This section looks for an effective hole mass of 2.012 mₑ, within 0.100 mₑ, among 12 crystals of space group Pmmn. We compute the effective hole mass of each candidate separately, with PBEsol in VASP 6.6.1. The following table lists the band gap of the candidates. All values come from earlier calculations.

```
candidate  band gap (eV)
LiTa3O8             3.02
CaZnS2              2.14
SiGeSn2O8           1.61
K3AuGe4             0.72
K3AuSi4             0.71
HfTiS4              0.44
SnPbOF2             1.99
Hf2SiSnO8           2.73
MgPbS2              1.05
Mg2Hg2OF6           1.94
Na4SeS              2.10
Mg2Zn2OF6           3.68
```

Among crystals of space group Pmmn, earlier results link a larger band gap to a larger effective hole mass in most cases. This guides the search.

We start with LiTa3O8. The calculated effective hole mass is 2.253 mₑ. The result is too high. We turn to a smaller band gap and choose Hf2SiSnO8 (2.73 eV). It yields 1.995 mₑ. This is the crystal that was looked for. The search took two runs.